Screening point defects in crystals that contain zinc for a target maximum gap near the Fermi level

I have 16 point defects in crystals that contain zinc to choose from, and I want one with a maximum gap near the Fermi level of 1.214 eV within 0.100 eV. I compute the maximum gap near the Fermi level for one candidate at a time, with r2SCAN in the unnamed plane-wave code. For each candidate, the distance to the site's neighbours from earlier calculations is listed below.

| candidate | crystal structure | defect | mean distance to neighbours (Å) |
|---|---|---|---|
| Zn3Hg2S5 | R3m | As-doped, cell of 30 atoms | 2.41 |
| Zn5CdTeSe5 | Cm | 10% Cu | 2.42 |
| Zn4SiSnO8 | F-43m | P-doped, cell of 56 atoms | 2.19 |
| MgZnO2 | Pmc2_1 | 25% Ga | 1.91 |
| MgZn2Te3 | Cm | 25% Al | 2.67 |
| MgZn3O4 | P3m1 | F-doped, cell of 32 atoms | 2.15 |
| MgZnSe2 | R3m | Ga-doped, cell of 28 atoms | 2.60 |
| Zn2Si2As3P | C2 | S-doped, cell of 32 atoms | 2.41 |
| MgZnSiGeO6 | R3 | Cd-doped, cell of 40 atoms | 2.24 |
| Cu2ZnSnSe4 | I-42m | Cd-doped, cell of 32 atoms | 2.63 |
| ZnSnAs2 | I-42d | P-doped, cell of 32 atoms | 2.47 |
| Zn5HgSeS5 | P3m1 | P-doped, cell of 48 atoms | 2.31 |
| ZnAl2O4 | spinel | As-doped, cell of 56 atoms | 2.12 |
| ZnCdTeSe | Cm | Cu-doped, cell of 24 atoms | 2.53 |
| ZnMoO4 | – | B-doped, sheet, cell of 36 atoms | 1.74 |
| MgZn6Te2Se5 | R3m | Fe-doped, cell of 42 atoms | 2.59 |

Earlier results for point defects in crystals that contain zinc show that those with a larger distance to the site's neighbours mostly have a smaller maximum gap near the Fermi level, and I used this to guide my choice.

The first calculation, for P-doped Zn5HgSeS5, gives 1.397 eV. Above target, so the next candidate is S-doped Zn2Si2As3P, with a larger distance to the site's neighbours of 2.41 Å. It gives 1.161 eV. I therefore ended the search here, since this is the crystal I set out to find.